To find a crystal among 12 crystals of space group P3m1 with an elastic constant C13 of 40 GPa, within 5 GPa, the candidates were calculated one by one with SevenNet-0, using SevenNet. The mean nearest-neighbour distance of each candidate was already known from earlier calculations and is listed below.

```
candidate    mean nearest-neighbour distance (Å)
Al3P2N                                      2.13
Al4GaInN6                                   1.93
Si2Ge3Sn3                                   2.56
CoNiPtSi6                                   2.32
Si7GeC8                                     1.90
In4As3P                                     2.63
CoNi2Pt2Si4                                 2.31
InAg2Au                                     2.91
ZrWN                                        2.22
Zn6TeSeS4                                   2.40
Ti2CoNi2Si4                                 2.36
La2LuYO6                                    2.34
```

Earlier results for crystals of space group P3m1 showed that those with a larger mean nearest-neighbour distance mostly had a lower elastic constant C13, and this guided the choice of candidates.

The calculation for ZrWN, the first candidate, gave 157 GPa.

The result was too high. A candidate with a larger mean nearest-neighbour distance was therefore chosen, In4As3P at 2.63 Å, and it gave 29 GPa.

Based on a linear estimate from the last two results, the target corresponded to a mean nearest-neighbour distance of about 2.59 Å. Next came Si2Ge3Sn3, the nearest remaining candidate (2.56 Å), which gave 37 GPa.

It was thus the crystal the search had aimed at, and no further candidates were examined.